Biaxial strain in the (001) plane and the in-plane stress of Na2AgBi3S6 (C2/m)

Search log for Na2AgBi3S6 (C2/m): which biaxial strain in the (001) plane gives an in-plane stress of -0.9 GPa, with a tolerance of 0.1 GPa? Each point is a PBE calculation in the unnamed code. Available settings for the runs: -1, -0.5, +0.5 and +1 %, and no others.

The search starts at +1 %, which gives 0.8 GPa. Result too high at this point. It is known that more stretching needs more tensile stress. Following that, +0.5 % was tried and gave 0.4 GPa. From the last two runs, a linear estimate gives roughly -1.12 %. The closest setting that can be run is -1 %, and it yields -0.9 GPa. This meets the tolerance. Search finished.